## Which pressure gives CoIrGe (P6_3/mmc) the right lattice parameter c

Here we're looking for the pressure that gives CoIrGe (P6_3/mmc) a lattice parameter c of 5.343 Å, within 0.005 Å. The calculations are done with PET-MAD-S 1.6 in UPET. The runs are limited to 0, 3, 6 and 12 GPa, with nothing in between.

First try: 0 GPa, which gives 5.441 Å. We know that pressure usually shortens the lattice parameters. With the current value too high, the sensible next step is 3 GPa, and that gives 5.414 Å.

A linear estimate based on the last two runs says about 10.9 GPa. The nearest setting we have is 12 GPa, giving 5.344 Å. That lands inside the tolerance around the target of 5.343 Å, so we stop.